This record follows a search for the strain along [001] under uniaxial stress that brings the mean nearest-neighbour distance of Al2O3 (C2/m) to 1.784 Å, within 0.001 Å. All runs used PBEsol in VASP. Keep in mind that runs exist for -2, -1, 0, +1 and +2 % only.

The first run, at 0 %, gives 1.792 Å. At this point the result is too high. It is known that stretching a crystal usually moves its atoms apart. The search therefore continues with -1 %, and the value becomes 1.789 Å. The last two runs, joined by a straight line, point to about -2.7 %. The nearest available setting is -2 %. It gives 1.784 Å. Since this is within the tolerance, the search is complete.